Using PET-MAD-S 1.6 in UPET 0.3.1, we calculate the mean nearest-neighbour distance of 14 crystals of four elements one after the other until one reaches 2.95 Å within 0.03 Å.

The table below gives the known mean atomic mass of each candidate.

| candidate | structure | mean atomic mass (u) |
|---|---|---|
| K2BiSbTe4 | C2/m | 115 |
| Pb5Te2SeS2 | I4mm | 143 |
| La2Au2SnAs | P-6m2 | 144 |
| MgZn5Te5S | P3m1 | 85 |
| SrCa3Zn2As4 | Amm2 | 64 |
| MgHg3Pb2S6 | P4/mmm | 103 |
| GaCuAsBr | I2_12_12_1 | 72 |
| HfTaW2Mo2 | Imm2 | 153 |
| GaInTl2Se4 | I-42m | 114 |
| ScInAu2F6 | Fm-3m | 67 |
| RbKCd2F6 | Fm-3m | 46 |
| VGeSnC | Pmm2 | 64 |
| CaZn2AsP | P2/m | 55 |
| BaZnNF | P4/nmm | 59 |

Earlier calculations on crystals of four elements reveal a trend: the crystals with a higher mean atomic mass mostly show a larger mean nearest-neighbour distance as well. The search follows this trend.

The search starts with BaZnNF. Its mean nearest-neighbour distance is 2.36 Å. The value lies below the target. We therefore choose Pb5Te2SeS2, with a higher mean atomic mass of 143 u, and obtain 2.95 Å. With this crystal the search reaches its goal. It takes two runs in all.